**GaP (zinc blende): strain along [110] under uniaxial stress needed for a chosen density**

Goal: find the strain along [110] under uniaxial stress at which the density of GaP (zinc blende) reaches 4.136 g/cm³, within 0.005 g/cm³. Calculations with r2SCAN in VASP 6.6.1 answer this. We can run at -2, -1, 0, +1 and +2 %, nothing in between.

A first calculation at -1 % yields 4.159 g/cm³. Next run: 0 %, chosen because the value is too high and stretching a crystal usually lowers its density. It gives 4.135 g/cm³. 0 % meets the target with 4.135 g/cm³, after two runs. Between the runs, exactly 4.136 g/cm³ corresponds to about -0.04 %.